The task is to find, among 12 indium-doped crystals that contain silver, one whose substitution energy is 0.48 eV, within 0.06 eV. Candidates are calculated one after another with PET-OMat-S in UPET 0.3.1.

For each candidate, the change in volume per atom from earlier calculations is listed here.

```
candidate	crystal structure	defect	change in volume (%)
AgSnSe2	R-3m	In-doped, cell of 28 atoms	-0.397
La2CuAgSi2	P-6m2	In-doped, cell of 24 atoms	0.992
AlAg	R-3m	In-doped, cell of 32 atoms	1.538
KAgGeF6	F-43m	In-doped, cell of 36 atoms	2.109
Ba2AgSi3	Fddd	In-doped, cell of 24 atoms	2.620
LiAg2	P-3m1	In-doped, cell of 27 atoms	1.369
Ag	fcc	In-doped, cell of 27 atoms	0.800
Al3CuAg	P3m1	In-doped, cell of 30 atoms	2.775
CuAgHgGeTe4	I-4	In-doped, cell of 32 atoms	0.995
AlAgTe2	I-42d	In-doped, cell of 40 atoms	1.071
Ag4SnBi	F-43m	In-doped, cell of 24 atoms	-0.716
ZnAg2	I4/mmm	In-doped, cell of 27 atoms	1.994
```

Earlier results for indium-doped crystals that contain silver point to a trend. A larger change in volume per atom mostly comes with a higher substitution energy, so we pick candidates accordingly.

For In-doped ZnAg2, the first crystal calculated, the substitution energy is 0.25 eV. That's too low, so next is a crystal with a larger change in volume per atom: In-doped Ba2AgSi3, at 2.620 %. It gives 0.51 eV. This is the crystal we were looking for, so the search ends here.